The aim is to find, among 11 crystals that contain lutetium, a crystal whose mean nearest-neighbour distance is 1.8422 Å to within 0.0500 Å. Candidates were calculated one after another using PBEsol in SIESTA. The table below lists the mean atomic mass of each candidate, which is already known.

| candidate | structure | mean atomic mass (u) |
|---|---|---|
| LaLuTaNbO8 | P2 | 60 |
| LuAuSn | half-Heusler | 164 |
| Lu3AlC | Pm-3m | 113 |
| Lu2MgTa | Heusler | 139 |
| LuAu | CsCl type | 186 |
| LuGa2InO6 | P-3m1 | 53 |
| Lu2SiGeO7 | Cm | 51 |
| LuGaO3 | C2/m | 59 |
| Lu2C | R-3m | 121 |
| LuCu2Si2 | I4/mmm | 72 |
| LuVO4 | I4_1/a | 48 |

For crystals that contain lutetium, earlier results indicate that the mean nearest-neighbour distance is mostly larger where the mean atomic mass is higher. The choice of candidates follows this tendency. A first calculation on Lu3AlC yields 2.5365 Å. The value lies above the target. LuVO4, whose mean atomic mass is lower at 48 u, is therefore calculated next and gives 1.8249 Å. This is the crystal that was looked for, and the search concludes after two runs.